Which of 10 crystals of space group P-43m has a maximum zone-centre phonon frequency without LO shift of 238.3 cm⁻¹, within 20.0 cm⁻¹? The candidates were calculated one at a time with SevenNet-0 in SevenNet 0.13.0 to answer this.

The following table gives the known mean atomic mass of each candidate.

```
candidate   mean atomic mass (u)
GaIn3P4                     67.3
BeCu3Te4                    88.8
Y3ZnTlP4                    73.4
Na4Zn4AsP3                  43.4
Zn4Cu4AsP3                  57.0
Be4Te3O                     54.4
GaIn3As4                    89.2
Y4ZnN4O                     49.3
Be4Se3O                     36.1
GaIn3Sb4                   112.7
```

Earlier results for crystals of space group P-43m show that those with a higher mean atomic mass mostly have a lower maximum zone-centre phonon frequency without LO shift, and this guided the choice of candidates.

1. Y4ZnN4O is taken first, and its maximum zone-centre phonon frequency without LO shift comes to 608.7 cm⁻¹.
2. The value is too high, which points to a crystal with a higher mean atomic mass, and BeCu3Te4, whose mean atomic mass is 88.8 u, yields 348.7 cm⁻¹.
3. Drawing a straight line through the last two points gives a mean atomic mass of roughly 105.6 u for the target, and the nearest remaining candidate, GaIn3Sb4 (112.7 u), yields 162.7 cm⁻¹.
4. Being too low, the result leads to GaIn3As4, a candidate with a lower mean atomic mass of 89.2 u. Its calculation gives 200.3 cm⁻¹.

No untried candidate lies in the range where the search now points. The results so far, read together with the guiding rule, indicate a mean atomic mass between 88.8 u and 89.2 u for the wanted crystal, and every candidate not yet computed lies outside it. The search therefore concludes here, with GaIn3As4 at 200.3 cm⁻¹ as the closest result.